### A target elastic constant C11 among crystals of four elements

We look for an elastic constant C11 of 248.42 GPa, within 10.00 GPa, among 14 crystals of four elements. One crystal is calculated at a time. The method is PET-OMAD-S, and the program is UPET.

For reference, the table gives the mean nearest-neighbour distance of all candidates. The numbers are from earlier calculations.

```
candidate,mean nearest-neighbour distance (Å)
Al4SbAs2P (P-42m),2.451
Ca2ZnWO6 (Fm-3m),2.087
Ba2ZnTeO6 (Fm-3m),2.186
ZnCd5SeS5 (P3m1),2.495
B4AsPN2 (P-42m),1.753
Li2NbVO6 (R-3),1.902
TiAlCuIr (F-43m),2.613
Cu2HgSiTe4 (I-42m),2.585
Al3Ga3WO12 (R3),1.891
Cs2PbI5Br (I4mm),3.166
NbNiRuSi2 (I-4m2),2.400
Cd3Hg3SeS5 (P3m1),2.541
Sc2CuGeN4 (P-6m2),2.005
Al3Ga5As5N3 (P3m1),2.165
```

Earlier results for crystals of four elements show a trend. Those with a larger mean nearest-neighbour distance mostly have a lower elastic constant C11. This trend guides the choice of candidates.

The first crystal tried is Al4SbAs2P, with an elastic constant C11 of 97.11 GPa. This lies below the target. Next is Al3Ga3WO12, whose mean nearest-neighbour distance is smaller, at 1.891 Å. Its result is 335.35 GPa. A linear estimate from the last two results points to a mean nearest-neighbour distance near 2.095 Å. The closest remaining candidate is Ca2ZnWO6 (2.087 Å). Its result is 248.25 GPa. The result is within the tolerance of the target. This crystal is the answer, found after three runs.